Search among films that contain germanium for a target work function

Which of 8 films that contain germanium has a work function of 4.3 eV, within 0.1 eV? We calculate the work function for one candidate at a time, with r2SCAN in the unnamed code. The mean nearest-neighbour distance of each candidate is known from earlier calculations:

| candidate | crystal structure | film | mean nearest-neighbour distance (Å) |
|---|---|---|---|
| ThRu2Ge2(100) | I4/mmm | 6.4 Å | 2.56 |
| Ni5Pd5Pt2Si5Ge3(100) | – | 8 Å, Pt at the surface | 2.32 |
| CoNiSiGe(001) | – | 9 Å, Co at the surface | 2.31 |
| Zr2TaGe2(101) | P4/mbm | 9.9 Å | 2.66 |
| Ni2SiGe(100) | P2_1 | 13.7 Å | 2.33 |
| PdPtGe2(100) | Pmn2_1 | 3.7 Å | 2.52 |
| NiPdSiGe(010) | Pmc2_1 | 17.8 Å | 2.35 |
| TiSiGe(100) | C2/c | 10.6 Å | 2.55 |

Among films that contain germanium, a larger mean nearest-neighbour distance has mostly gone with a smaller work function in earlier results, and the choice follows this.

The first calculation, for ThRu2Ge2(100), gives 4.1 eV.

Below target. The next candidate, TiSiGe(100), has a smaller mean nearest-neighbour distance of 2.55 Å and gives 4.3 eV.

With the target, 4.3 eV, met, this is the crystal sought. The search ends after two runs.